Among 8 crystals of space group C2, we look for an effective hole mass of 0.90 mₑ, within 0.02 mₑ. One candidate at a time, GFN1-xTB calculations in tblite 0.8.0 give the effective hole mass.

The following table gives the band gap of the candidates, taken from earlier calculations.

| candidate | band gap (eV) |
|---|---|
| Si9Ge5 | 0.3 |
| Si5SnC6 | 2.0 |
| Zr3HfSe2S6 | 0.7 |
| Cd2Cu3AgI8 | 2.6 |
| Cd2CuAg3I8 | 2.7 |
| Si5Ge6Sn | 0.4 |
| SiGe7Sn2C10 | 2.4 |
| Zr3HfSe7S | 0.5 |

Earlier results for crystals of space group C2 show that those with a larger band gap mostly have a larger effective hole mass. We use this to guide the choice.

Our first calculation, for SiGe7Sn2C10, yields 0.58 mₑ.

The value falls short, and Cd2CuAg3I8 (band gap 2.7 eV, which is larger) comes next, giving 0.90 mₑ.

The search therefore ends with this crystal as the one we are looking for.